## A target ionisation energy sought across films that contain gallium

The aim is to identify, among 16 films that contain gallium, a crystal whose ionisation energy is 3.9 eV to within 0.1 eV. Candidates are calculated one after another with SCAN using VASP 6.6.1. Structural relaxation was carried out separately, with PBEsol, before the properties were computed.

The band gap of each candidate is known from earlier calculations and is listed below.

| candidate | crystal structure | film | band gap (eV) |
|---|---|---|---|
| Ga2Cu2Te3S(110) | – | 8 Å, S at the surface | 1.1 |
| LaGaO3(100) | – | 8 Å, O at the surface | 3.1 |
| Al2GaInP4(11-20) | P3m1 | 5.9 Å | 1.4 |
| GaPO4(100) | I-4 | 4.9 Å | 3.5 |
| Ga2CuAgO4(11-20) | P-6m2 | 7.5 Å | 0.6 |
| Sc2AlGaN4(110) | P4/mmm | 10.8 Å | 0.7 |
| GaInSeS(100) | Pmn2_1 | 7.7 Å | 1.4 |
| GaInAs2(11-20) | R3m | 4.2 Å | 1.8 |
| GaInN2(11-20) | – | 8 Å, In at the surface | 1.0 |
| GaIn3N4(010) | Cm | 6.9 Å | 0.9 |
| GaSb(110) | zinc blende | 4.3 Å | 1.0 |
| GaCuTe2(110) | – | 8 Å, Te at the surface | 0.9 |
| GaIn4AsP4(010) | Cm | 8.2 Å | 1.5 |
| AlGa2In2As5(010) | Cm | 8.2 Å | 1.3 |
| GaAlN2(11-20) | P3m1 | 9.4 Å | 2.7 |
| Ga3Sb2As(100) | I-4m2 | 4.2 Å | 0.8 |

For films that contain gallium, earlier results indicate that band gap and ionisation energy mostly rise together. Candidates with a larger band gap are therefore expected to have a higher ionisation energy.

Calculated first, GaPO4(100) has an ionisation energy of 8.6 eV. The value is above the target. Next comes a crystal with a smaller band gap: Sc2AlGaN4(110), at 0.7 eV. Its result is 3.9 eV. This crystal is the one that was sought, and the search ends here.